The aim is to find the biaxial strain in the (0001) plane at which ZrHfWMo3 (R3m) has a density of 11.545 g/cm³, to within 0.030 g/cm³. Runs are made with PET-OMat-S in UPET. Only the following settings can be run: -3, -1.5, 0, +1.5 and +3 %.

We start at 0 % and obtain 11.209 g/cm³. The value so far is too low. Since stretching a crystal usually lowers its density, the next setting should lie on the side that corrects this, so the next run uses -3 %. It gives 11.561 g/cm³. That is close enough to the target 11.545 g/cm³, and the search ends after two runs. Between the runs, an interpolation puts the exact value of 11.545 g/cm³ at about -2.86 %.